For CdAs2 (I4_122), the share of As replaced by P giving a lattice parameter c of 4.677 Å within 0.010 Å is located with PBEsol calculations in VASP 6.6.1. Calculations are available only at 0, 25, 50, 75 and 100 %.

Starting at 50 %, the result is 4.557 Å. This falls short of the target, and a single point does not show which way to move. A run at 100 % gives 4.433 Å. From a straight line through the last two results, the target lies at about 2 %. We run at 0 %, the nearest setting available, and obtain 4.675 Å. This is within tolerance of the target, and the search ends.

All runs described above are listed below in the order in which they were performed.

```
share replaced (%),c (Å)
50,4.557
100,4.433
0,4.675
```